The aim is to find the thickness of a film with (001) faces at which the density of states near the Fermi level of NbGe2 (I4/mmm) reaches 0.56 states/eV per atom, within 0.01 states/eV per atom. This is determined by a series of r2SCAN calculations in GPAW 26.7.0. The crystal structures used in these calculations had previously been relaxed with PBEsol. Within this study, a crystal can be evaluated at 4.2, 8.5, 12.7 and 17 Å only.

The first run, at 8.5 Å, gives 0.36 states/eV per atom. The value is too low. Since one run alone does not indicate the direction, a further calculation is performed at 4.2 Å. It yields 0.55 states/eV per atom. The result lies within the tolerance, so the search is concluded.